This entry searches 13 crystals of space group P312 for one whose band gap is 3.72 eV to within 0.20 eV. Candidates are calculated one after another with HSE06, using the unnamed code.

Earlier calculations give the mean nearest-neighbour distance of each candidate, as listed in the table below.

| candidate | mean nearest-neighbour distance (Å) |
|---|---|
| TaAl10W | 2.76 |
| SrMnTeO6 | 1.97 |
| SrMnWO6 | 1.96 |
| HfMoN2 | 2.21 |
| SrMnSO6 | 1.78 |
| TiMoN2 | 2.13 |
| VMoN2 | 2.08 |
| KNaMnCl6 | 2.44 |
| SrMoTeO6 | 2.01 |
| Al10WMo | 2.74 |
| SrBiAsO6 | 1.95 |
| NbAl10W | 2.76 |
| KMnAgCl6 | 2.44 |

For crystals of space group P312, earlier calculations indicate that where the mean nearest-neighbour distance is larger, the band gap is mostly smaller. This trend steers the search.

The calculation for HfMoN2, the first candidate, yields a band gap of 0.00 eV. The value is too low, which points to a smaller mean nearest-neighbour distance. The next choice, SrBiAsO6 at 1.95 Å, yields 3.40 eV. That is too low, so a crystal with a smaller mean nearest-neighbour distance is chosen next: SrMnSO6, whose mean nearest-neighbour distance is 1.78 Å. It gives 3.76 eV. With this the result falls inside the tolerance, which identifies the crystal that was looked for.